**Search over pressure for a prescribed Fermi velocity of Rh (fcc)**

This section describes a search for the pressure at which the calculated Fermi velocity of Rh (fcc) equals 6.9 ×10⁵ m/s within 0.1 ×10⁵ m/s. All runs used r2SCAN as implemented in GPAW. Structural relaxation had been carried out with PBEsol before the present calculations. Runs are available at 0, 3, 6 and 12 GPa and at no other settings.

The initial setting of 0 GPa results in 6.5 ×10⁵ m/s. Since the first run was made at an extreme setting and the value obtained was too low, the remaining settings all lie on one side. Of these, 3 GPa is the next, and it gives 6.6 ×10⁵ m/s. A straight line through the last two runs reaches the target at about 12.0 GPa. The nearest available setting is 12 GPa, which gives 6.9 ×10⁵ m/s. This meets the target within the tolerance, and the search is therefore complete.

All runs described above are summarised below, in the order in which they were performed.

| pressure (GPa) | mean Fermi velocity (×10⁵ m/s) |
|---|---|
| 0 | 6.5 |
| 3 | 6.6 |
| 12 | 6.9 |